At which biaxial strain in the (001) plane does the in-plane stress of MgZnW2O8 (P2) come to −3.89 GPa? The answer is found by calculations with PBE in VASP 6.6.1. A deviation of up to 0.50 GPa is accepted. The available settings are limited to -2, -1, +1 and +2 %.

The starting setting is +1 %. The calculated value there is 2.04 GPa. The current value is too high. It is known that more stretching needs more tensile stress. The search therefore moves to −2 %, which gives −5.01 GPa. Since the target lies between the values at −2 % and +1 %, the search narrows to that range. The next setting is −1 %. It gives −2.36 GPa. Between −2 % and −1 % there is no further setting to try. The target of −3.89 GPa falls between their two results, but both miss the tolerance. The best available setting is −2 %, which gives −5.01 GPa. A linear estimate puts the target at roughly −1.6 %.